The task was to determine the share of Mg replaced by Pb that brings the density of states near the Fermi level of CaMgGe (half-Heusler) to 0.27 states/eV per atom within 0.01 states/eV per atom. I used r2SCAN in the unnamed plane-wave code for this. The calculations can only be carried out at 25, 50, 75 and 100 %, so the answer is limited to these settings.

The first run, at 100 %, gave 0.55 states/eV per atom.
With the extreme setting of the first run giving too high a result, every remaining candidate lay on a single side of it. Of these, 75 % was tried next, and the calculation returned 0.48 states/eV per atom.
The value moved toward the target without reaching it. Continuing in the same direction, the run at 25 % gave 0.27 states/eV per atom.
With this result the target is met within the tolerance, after three runs.